Among 13 crystals with the fluorite structure, which has a maximum zone-centre phonon frequency without LO shift of 1070 cm⁻¹? We accept a deviation of 50 cm⁻¹. The maximum zone-centre phonon frequency without LO shift comes from PET-OMAD-S calculations in UPET 0.3.1, one candidate at a time. We already know the volumes per atom from earlier calculations. They are:

| candidate | volume per atom (Å³) |
|---|---|
| LaH2 | 14.576 |
| PdSi2 | 15.875 |
| SrBr2 | 32.483 |
| BaF2 | 19.451 |
| YH2 | 11.391 |
| NbH2 | 7.682 |
| NiCu2 | 13.101 |
| PdSn2 | 22.297 |
| ZrS2 | 19.608 |
| VH2 | 6.009 |
| ZrSe2 | 22.866 |
| IrSi2 | 15.208 |
| SrH2 | 16.137 |

For crystals with the fluorite structure, earlier results show that a larger volume per atom mostly goes with a lower maximum zone-centre phonon frequency without LO shift. This guides the choice.

The first calculation, for BaF2, gives a maximum zone-centre phonon frequency without LO shift of 236 cm⁻¹.

Since the value is too low, the next candidate has a smaller volume per atom. That is NbH2, with 7.682 Å³. Its result is 1283 cm⁻¹.

A straight line through the last two results puts the target at a volume per atom of about 10.076 Å³. The closest remaining candidate is YH2, at 11.391 Å³. It gives 1081 cm⁻¹.

So this crystal is the one. The search took three runs.